At which strain along [001] under uniaxial stress does the band gap of Sr2ZrO4 (I4/mmm) reach 3.13 eV, within 0.01 eV? Calculations with PBEsol in Quantum ESPRESSO answer the question. Calculations are available only at -2.4, -1.6, -0.8 and 0 %.

The calculation at 0 %, the first in the series, gives 3.17 eV. The search began at the end of the range of settings, where the result came out too high. This leaves settings on one side only. With −1.6 % the calculation gives 3.08 eV. Drawing a straight line through the last two results puts the target near −0.71 %. The run is made at −0.8 %, the nearest available setting, and gives 3.13 eV. Since the value is now within the tolerance, no further runs are needed. The search took three runs in all.